The pressure at which the lattice parameter a of Al2O3 (R-3c) reaches 4.779 Å, within 0.002 Å, is determined from calculations with PBE+D3(BJ) in Quantum ESPRESSO. Runs are possible at 0, 1.5, 3 and 6 GPa only, and no other settings were considered.

A first run at 6 GPa gives 4.751 Å. It is known that pressure usually shortens the lattice parameters. With the value so far too low, 3 GPa was therefore calculated next, giving 4.769 Å. A straight line through the last two results reaches the target at about 1.3 GPa. The nearest available setting, 1.5 GPa, gives 4.778 Å. The target value, 4.779 Å, is thus reached within the tolerance, and the search was stopped.